We search for the share of Co replaced by Cu that gives CoGe (P2_13) a lattice parameter a of 4.72 Å within 0.01 Å. The lattice parameter a is calculated with PBE in CP2K. Only the settings 0, 6.25, 12.5 and 25 % are available for calculation.

The search starts at 6.25 %, which gives 4.67 Å.

This value is too low. One run does not show which way to move, so a second run is made at 25 %. It gives 4.72 Å. This is within the tolerance. The search is complete.